## Determining the share of Hf replaced by Zr needed for a given lattice parameter a of HfO2 (P4_2/nmc)

Our question concerns HfO2 (P4_2/nmc): for which share of Hf replaced by Zr is its lattice parameter a equal to 3.568 Å, within a tolerance of 0.002 Å? We answer it by calculation, using VASP 6.6.1 with r2SCAN. Only the settings 0, 25, 50 and 75 % are available for the calculations.

A first calculation is made at 25 %. The result is 3.572 Å. So far the result is too high. To find out which direction lowers it, we try 50 % and obtain 3.582 Å. That step moved away from the target. The next run is therefore on the other side, at 0 %, and gives 3.561 Å. This search finds no suitable setting. The target of 3.568 Å lies between the results of the neighbouring settings 0 % and 25 %, and both are outside the tolerance. The result of 25 %, 3.572 Å, is the closer one. If we draw a straight line between the two results, it reaches the target at about 16 %.

Each run mentioned in this section appears in the table below, in chronological order.

```
share replaced (%)	a (Å)
25	3.572
50	3.582
0	3.561
```